Using VASP 6.6.1 at the PBE+U level, we calculate the volume per atom of 12 crystals that contain nickel one at a time until a value of 12.94 Å³, within 0.30 Å³, is found. Known values of the mean atomic mass for all candidates are summarised as follows.

\begin{tabular}{lr}
\hline
candidate & mean atomic mass (u) \\
\hline
Eu5NiPb3 (P6\_3/mcm) & 160.0 \\
Al4NiO7 (Cmcm) & 23.2 \\
Ni3Cu2SbO8 (P6\_3mc) & 39.5 \\
Ca2NiReO6 (I4/m) & 42.1 \\
LiMnNiF6 (C2/c) & 26.1 \\
NiSb2O4 (P4\_2/mbc) & 52.3 \\
Mg2NiSi2O7 (P-42\_1m) & 23.0 \\
Cs2NiF4 (I4/mmm) & 57.2 \\
InNi3F7 (Imma) & 38.5 \\
Ba3NiRuO7 (I4mm) & 57.0 \\
Na2MnNiF7 (Imma) & 26.6 \\
Sr2Al3NiO8 (P2\_1) & 31.6 \\
\hline
\end{tabular}

In the case of crystals that contain nickel, earlier work shows that a higher mean atomic mass is largely associated with a larger volume per atom, and the search is steered accordingly.

The first candidate, Cs2NiF4, gives a volume per atom of 19.28 Å³. Since the result lies above the target, the next candidate should have a lower mean atomic mass. The choice is Mg2NiSi2O7 (23.0 u), giving 11.91 Å³. A straight line through the last two results places the target at a mean atomic mass of about 27.8 u. Of the remaining candidates, Na2MnNiF7 (26.6 u) comes closest and gives 13.08 Å³. Agreement with 12.94 Å³ is achieved within the tolerance, identifying this crystal as the one sought.